Among 13 crystals of space group P6/mmm, one with a density of 5.186 g/cm³ is sought. The tolerance is 0.200 g/cm³. Candidates are calculated one after the other with PBEsol in GPAW.

For all candidates, the mean atomic mass is known in advance. The values follow.

```
candidate  mean atomic mass (u)
FePdSn2                    99.9
LiZn2                      45.9
NbSi2                      49.7
NaHg2                     141.4
LaH2F                      40.0
ZrCo6Si6                   47.2
LuYCo6B4                   55.1
FeSn                       87.3
NbB2                       38.2
Li2Ag                      40.6
YNi5                       63.7
KAl9Co2                    33.3
LaPd5                     111.8
```

Earlier results for crystals of space group P6/mmm show a trend. Those with a higher mean atomic mass mostly have a higher density. This guides the choice. The rule applies only to crystals of space group P6/mmm.

1. The opening candidate is LaPd5, with a result of 10.317 g/cm³.
2. This lies above the target. The search moves to a lower mean atomic mass. The candidate is LaH2F (40.0 u), and it gives 3.869 g/cm³.
3. The last two results suggest, on a straight line, a mean atomic mass of about 54.7 u. The nearest candidate still open is LuYCo6B4 (55.1 u). Its result is 8.747 g/cm³.
4. The last two results define a straight line. It reaches the target at a mean atomic mass of roughly 44.1 u. LiZn2, at 45.9 u, is the nearest remaining crystal. It yields 5.307 g/cm³.

It matches the target of 5.186 g/cm³. The search stops after four runs.